The strain along [0001] under uniaxial stress at which the density of ScTlMo2O8 (P-3m1) reaches 4.331 g/cm³, within 0.007 g/cm³, is sought by calculations with PBEsol in VASP. No settings other than -2.4, -1.2, 0, +1.2 and +2.4 % were considered in the runs.

At 0 %, the first run yields 4.402 g/cm³. So far the value is too high. +1.2 % is tried next, since stretching a crystal usually lowers its density. It gives 4.365 g/cm³.

The target is estimated at about +2.3 % by a straight line through the last two points. A run at +2.4 %, the nearest available setting, gives 4.328 g/cm³. This is within the tolerance, and the search is ended.